**Matching a given volume per atom among crystals of space group Pm**

The volume per atom of 12 crystals of space group Pm is calculated one candidate at a time, with PBEsol in VASP, until one comes within 0.6 Å³ of 12.3 Å³.

Known values of the mean atomic mass for all candidates are given in the table.

```json
[
  {"candidate": "NiCu2Ag3Sn2", "mean atomic mass (u)": 93.4},
  {"candidate": "CuAg3Au2Sn2", "mean atomic mass (u)": 127.3},
  {"candidate": "Sc3BN4", "mean atomic mass (u)": 25.2},
  {"candidate": "Ni8Si7Ge", "mean atomic mass (u)": 46.2},
  {"candidate": "TiAl4CoNi2", "mean atomic mass (u)": 41.5},
  {"candidate": "AlGa7Sb2N6", "mean atomic mass (u)": 52.7},
  {"candidate": "NiPt7Si5Ge3", "mean atomic mass (u)": 111.4},
  {"candidate": "GaIn3As4", "mean atomic mass (u)": 89.2},
  {"candidate": "AlIn2AsN4", "mean atomic mass (u)": 48.4},
  {"candidate": "ZrNiSiGe", "mean atomic mass (u)": 62.7},
  {"candidate": "In6Sb2AsP3", "mean atomic mass (u)": 91.7},
  {"candidate": "GaIn3AsN3", "mean atomic mass (u)": 66.4}
]
```

Previous results for crystals of space group Pm show mean atomic mass and volume per atom rising together in most cases, those with a higher mean atomic mass having a larger volume per atom. This was used to direct the search.

For the first candidate, ZrNiSiGe, the volume per atom comes out as 15.4 Å³.

Since the result is too high, Ni8Si7Ge is chosen next for its lower mean atomic mass of 46.2 u. Its calculated value is 12.0 Å³.

As the result lies within the tolerance, the search ended with this crystal.